## Finding the pressure that gives Nb (bcc) a set lattice parameter a

At which pressure does the lattice parameter a of Nb (bcc) come to 3.2391 Å, within 0.0020 Å? We find out with vdW-DF-cx in SIESTA 5.4.2. Our data set gives results at 0, 2, 4, 6 and 8 GPa only.

The search starts at 0 GPa, with a result of 3.2817 Å. Our current result is too high. Because pressure usually shortens the lattice parameters, we choose 2 GPa next. That run gives 3.2708 Å. We draw a straight line through the last two results. It hits the target near 7.8 GPa. We run at 8 GPa, the closest setting, and get 3.2384 Å. This lies within the tolerance of the target, so the search ends.